Search over pressure for a prescribed elastic constant C12 in LiCu2Si (Heusler)

Target: an elastic constant C12 of 150.31 GPa (tolerance 4.00 GPa) for LiCu2Si (Heusler), adjusted through the pressure. Method: PBEsol, Quantum ESPRESSO 7.5. Calculations are available only at 0, 5, 10, 15 and 20 GPa.

At 5 GPa, the first calculation yields 123.59 GPa.

The value is too low. To determine the direction of change, a second run at 0 GPa was made, which gives 104.37 GPa.

From a straight line through the previous two runs, the target is expected at about 12.0 GPa. The next run was therefore made at 10 GPa and gives 143.54 GPa.

The previous change moved the value toward the target without reaching it. Continuing in the same direction, the run at 15 GPa gives 161.92 GPa.

The target of 150.31 GPa lies between the results for the neighbouring settings 10 GPa and 15 GPa, but neither is within the tolerance. The closest is 10 GPa, with 143.54 GPa. Linear interpolation between the two results reaches the target at about 11.8 GPa.

Table of all runs, in order of execution:

```
pressure (GPa)  C12 (GPa)
5                  123.59
0                  104.37
10                 143.54
15                 161.92
```